## Matching a desired maximum zone-centre phonon frequency without LO shift across crystals that contain gallium

The aim was to identify, among 12 crystals that contain gallium, a crystal whose maximum zone-centre phonon frequency without LO shift is 347.15 cm⁻¹ to within 20.00 cm⁻¹, with each candidate calculated in turn by LDA in CP2K.

Table entries below give the mean nearest-neighbour distance of each candidate as known from earlier calculations.

```
candidate           mean nearest-neighbour distance (Å)
GaAlP2 (P-4m2)                                   2.3451
GaAlAs2 (P-4m2)                                  2.4352
Ga4AsN3 (P-43m)                                  2.0418
GaAlN2 (P-4m2)                                   1.8932
AlGaSbN (R3m)                                    2.0911
GaInAsP (P-4m2)                                  2.4515
Ga2PN (R3m)                                      2.0543
GaIn2Se3 (C2/m)                                  2.5636
Ga2TeSe2 (R3m)                                   2.6022
Rb2GaInSe4 (I-42m)                               2.6888
Ga2InBiO6 (P-3m1)                                2.0010
GaIn3Se4 (I-42m)                                 2.6536
```

Earlier results for crystals that contain gallium show that those with a larger mean nearest-neighbour distance mostly have a lower maximum zone-centre phonon frequency without LO shift. This guides the choice among the candidates. The search starts with GaAlP2, which yields a maximum zone-centre phonon frequency without LO shift of 443.15 cm⁻¹. With the result above the target, we turned to GaInAsP, whose mean nearest-neighbour distance of 2.4515 Å is larger, and found 348.97 cm⁻¹. GaInAsP reaches 348.97 cm⁻¹ and thus meets the target, after a total of two runs.